**Tuning the density of Ru2SiGe (P2_1) by biaxial strain in the (001) plane**

This search finds the biaxial strain in the (001) plane that brings the density of Ru2SiGe (P2_1) to 8.935 g/cm³, with a tolerance of 0.006 g/cm³. All runs were done with PET-OMat-S in UPET. Only the settings 0, +0.5, +1 and +1.5 % can be used here, so any value in between has to be judged from these runs.

At +1.5 %, the result is 8.899 g/cm³.
At this point the result is too low. It is known that stretching a crystal usually lowers its density. Following that, the next run uses +1 %, and the value there is 8.938 g/cm³.
This is acceptably close to the target of 8.935 g/cm³, so the search is complete.